At which pressure does the lattice parameter c of LaHO (Fddd) reach 11.27 Å, within 0.01 Å? This section answers the question with r2SCAN+SOC calculations in the unnamed code. Calculations are available at 0, 3, 6, 9 and 12 GPa and at no other settings.

A first calculation at 6 GPa yields 11.37 Å. To correct a value that is too high, we use the fact that pressure usually shortens the lattice parameters. This leads to 9 GPa, and the run gives 11.31 Å. A linear estimate from the last two runs puts the target near 11.0 GPa. The nearest setting we can use is 12 GPa. It gives 11.27 Å. This is within the tolerance, so the search ends after three runs.

The table below lists all the runs described above, in the order in which they were carried out.

| pressure (GPa) | c (Å) |
|---|---|
| 6 | 11.37 |
| 9 | 11.31 |
| 12 | 11.27 |